Searching among crystals of four elements for a chosen elastic constant C11

Among 11 crystals of four elements, the task is to identify a crystal whose elastic constant C11 equals 119 GPa within 8 GPa. Each candidate in turn is calculated with MACE-MPA-0 in MACE 0.3.16. The volume per atom of each candidate, known from earlier calculations, is listed in the table below.

| candidate | structure | volume per atom (Å³) |
|---|---|---|
| MgInAu2Sn | P-6m2 | 23.42 |
| TiCuPtMo9 | P4mm | 15.55 |
| MnCoIrSi | F-43m | 12.50 |
| BaNb2PbO6 | Fm-3m | 14.19 |
| ZnBe3Te2S2 | R3m | 20.26 |
| Mn3Co3AsP2 | P-62m | 11.95 |
| Ta2VSiC2 | I4mm | 13.12 |
| Li4AlAgPt2 | R-3m | 13.84 |
| Cs2GaAuI6 | P4/mmm | 41.56 |
| Al3Ga4InSb8 | P3m1 | 30.54 |
| Co2PdRu2Si10 | R3m | 14.48 |

The choice was guided by a trend seen in earlier results for crystals of four elements, namely that a larger volume per atom mostly comes with a lower elastic constant C11. As a starting point, TiCuPtMo9 is calculated, giving an elastic constant C11 of 184 GPa. Since the result lies above the target, the next candidate should have a larger volume per atom. This is ZnBe3Te2S2, with 20.26 Å³, and its calculation gives 112 GPa. This crystal is therefore the one that was sought, found after two runs.